Our goal was a density of 5.243 g/cm³, within 0.005 g/cm³, for Ti2SiGe (Pmmm). The question was which biaxial strain in the (001) plane gave this, and we found out by calculation with PBE in SIESTA 5.4.2. We restricted ourselves to -1.5, -0.75, 0, +0.75 and +1.5 %, because no calculations could be carried out at any other setting.

The first run, at −1.5 %, gave 5.266 g/cm³.

At this point the value was too high. We knew that stretching a crystal usually lowers its density, so we chose 0 % as the next setting, on the side that this pointed to. It gave 5.223 g/cm³.

We drew a straight line through the last two results. It crossed the target at about −0.70 %, so we ran the nearest available setting, −0.75 %, and got 5.243 g/cm³.

That result fell within the tolerance of the target, and we ended the search after three runs.